To find at which strain along [001] under uniaxial stress the volume per atom of Si2GeO6 (C2) comes to 13.697 Å³, within 0.020 Å³, we ran calculations with PBE in the unnamed code. Only the settings -2, -1, 0, +1 and +2 % can be used for the calculations.

Starting at 0 %, the calculation gives 13.628 Å³.
So far the result is too low. It is known that stretching a crystal usually gives it more volume, and this points to +1 % as the next setting. That run gives 13.705 Å³.
The run at +1 %, with 13.705 Å³, meets the target of 13.697 Å³. This took two runs in total.
By interpolation between the runs, the setting for exactly 13.697 Å³ is about +0.90 %.